This section looks at the volume per atom of Sc3AlN4 (I4/mmm). We look for the biaxial strain in the (001) plane where it equals 10.77 Å³, within 0.01 Å³. All runs use PET-MAD-S 1.6 in UPET. The runs are limited to -0.5, 0, +0.5 and +1 %.

We begin with a run at -0.5 %. It gives 10.54 Å³. The result was too low, so the setting had to change. From physics, stretching a crystal usually gives it more volume. This points to +0.5 %, which gave 10.70 Å³. A straight line through the last two runs reaches the target at about +0.94 %. The nearest setting we can use is +1 %. It gives 10.78 Å³. This result is within the tolerance. The search took three runs in total.